The task: find the pressure that gives TiS2 (I-42d) a minimum direct gap of 1.61 eV, within 0.01 eV. We use LDA in GPAW. A relaxation with PBEsol precedes these calculations and supplies the structures. The available runs use 0, 0.5, 1 and 1.5 GPa, and nothing lies in between.

Starting at 0 GPa, we find 1.70 eV.

The search starts at the end of the available range, but the value there is too high. As a result, every remaining candidate lies on one side, and 1 GPa comes next. It yields 1.61 eV. With this value inside the tolerance, no further run is needed.